Finding the shear strain between [001] and [010] that gives Ag3Au3Sn2 (Pm) a chosen mean nearest-neighbour distance

The question is which shear strain between [001] and [010] brings the mean nearest-neighbour distance of Ag3Au3Sn2 (Pm) to 2.863 Å, within 0.001 Å. Calculations with PBEsol in VASP answer it. The available settings are 0, +1.5, +3 and +4.5 %. No others can be run.

First setting: +3 %. Result: 2.855 Å. The value is too low, and one run gives no direction. So the next run is at 0 %. It gives 2.867 Å. A straight line through the last two runs reaches the target near +1.0 %. The nearest available setting is +1.5 %. It gives 2.863 Å. This is close enough to 2.863 Å. The search is complete.